We need the strain along [0001] under uniaxial stress that brings the band gap of SiC (P6_3mc) to 1.97 eV, within 0.03 eV. Runs are made with r2SCAN in the unnamed code. Results can be obtained only for -4.5, -3, -1.5 and 0 %.

The first run is at 0 %. It gives 2.13 eV. Run one was made at an extreme setting and came out too high. That leaves settings on one side only. -1.5 % is next, with a result of 2.05 eV. The last two points, joined by a straight line, hit the target near -3.0 %. Next run: -3 %. Result: 1.91 eV. No setting meets the tolerance. The target 1.97 eV lies between the results for -3 % and -1.5 %, two neighbouring settings. Neither is close enough. The nearest is -3 %, with 1.91 eV. A straight line between the two results reaches the target at about -2.4 %.